Picking one of the crystals that contain magnesium by its elastic constant C12

Using PET-OMat-S+D3(BJ) in UPET, I went through 13 crystals that contain magnesium one at a time to find one with an elastic constant C12 of 40.8 GPa, allowing 0.9 GPa.

Values of volume per atom for all candidates were available from earlier calculations, as follows:

| candidate | volume per atom (Å³) |
|---|---|
| MgSnN2 (R-3m) | 11.197 |
| Mg2PBr (R3m) | 26.431 |
| MgZn3Pb2Se6 (P31m) | 27.785 |
| MgTe2 (Pa-3) | 28.362 |
| MgMnTe2 (P3m1) | 31.797 |
| MgZnCd3Te5 (R3m) | 33.020 |
| MgZn2Cd3S6 (P3m1) | 22.713 |
| Mg2AsBr (R3m) | 27.898 |
| CsMgSb (P4/nmm) | 35.231 |
| Mg2PI (R3m) | 28.936 |
| Mg5TeSe2S2 (R3m) | 25.622 |
| MgCdSe2 (R3m) | 27.272 |
| Mg3TeSe2 (I-4m2) | 28.099 |

I relied on a trend seen in earlier results for crystals that contain magnesium: a larger volume per atom mostly came with a lower elastic constant C12. First I calculated MgMnTe2. Its elastic constant C12 was 37.0 GPa. The result fell short, so the next pick was Mg2PI, which has a smaller volume per atom (28.936 Å³). That gave 36.4 GPa. The step to Mg2PI led away from the target, against expectation, so the volume per atom did not tell the whole story. The search continued. Since the value was too low, I went for MgZn3Pb2Se6, with a smaller volume per atom of 27.785 Å³. It came out at 27.0 GPa. The step to MgZn3Pb2Se6 led away from the target, against expectation, so the volume per atom did not tell the whole story. The search continued. Since the value was too low, I went for MgZn2Cd3S6, with a smaller volume per atom of 22.713 Å³. It came out at 50.4 GPa. A linear estimate from the previous two results put the target at a volume per atom near 24.794 Å³. Next was Mg5TeSe2S2, whose volume per atom of 25.622 Å³ was the closest left, and it came out at 41.2 GPa. With this crystal inside the tolerance, the search was complete after five runs.